Target: a density of 6.7 g/cm³ for CuRhO2 (R-3m), within 0.1 g/cm³. The setting varied is share of Rh replaced by In, and the density is calculated with LDA using Quantum ESPRESSO. Runs are available only at 0, 33.3, 66.7 and 100 %.

First, at 33.3 %: 7.1 g/cm³. A second point is needed to find the direction, as the value is too high. At 66.7 % it is 6.9 g/cm³.

The trend is right but the step was too small, so 100 % was tried next, giving 6.7 g/cm³. This lies within tolerance of the target of 6.7 g/cm³, and the search ends after three runs.